The question is at which pressure the lattice parameter a of Cu2PbPN (P4/mmm) reaches 3.869 Å, to within 0.002 Å. We answer it by calculation with PBE in GPAW. We should keep in mind that runs can only be made at the following settings: 0, 2, 4 and 6 GPa.

Starting at 0 GPa, we find 3.898 Å.

The value so far is too high. Since pressure usually shortens the lattice parameters, the next setting should lie on the side this indicates, and so we take 4 GPa, which gives 3.870 Å.

This is within the tolerance, and the search is complete after two runs.